**Step by step: choosing the biaxial strain in the (001) plane for a wanted density in Ba4ZrHfTi2O12 (I4/mmm)**

The task: find the biaxial strain in the (001) plane at which Ba4ZrHfTi2O12 (I4/mmm) has a density of 6.552 g/cm³, give or take 0.009 g/cm³. Calculations with PET-OMat-S, run in UPET 0.3.1, will answer it. For this question, the allowed settings are -0.5, 0, +0.5 and +1 %. A run at any other setting is not possible.

At 0 %, the first run comes out at 6.537 g/cm³.

So far the value is too low. Since stretching a crystal usually lowers its density, the next setting should lie on the side this points to, so we try -0.5 %. It gives 6.581 g/cm³.

No setting gives a result within the tolerance. The two neighbours -0.5 % and 0 % have results on either side of the target of 6.552 g/cm³, and 0 % is the closer of them with 6.537 g/cm³. A straight line between the two results would meet the target at about -0.17 %.